For Ba2TiSnO6 (P4/mmm), we searched for the biaxial strain in the (110) plane yielding a density of 6.507 g/cm³ within 0.010 g/cm³, with each run calculated at the PET-OMat-S level in UPET. Runs can be carried out only at -3, -2, -1 and 0 %, with no intermediate settings.

A first calculation at 0 % gives a value of 6.412 g/cm³. With the current value too low, the choice of the next setting follows from the fact that stretching a crystal usually lowers its density. Accordingly, -1 % is calculated next and yields 6.502 g/cm³. The result lies close enough to 6.507 g/cm³ to fall within the tolerance, and no further runs are needed.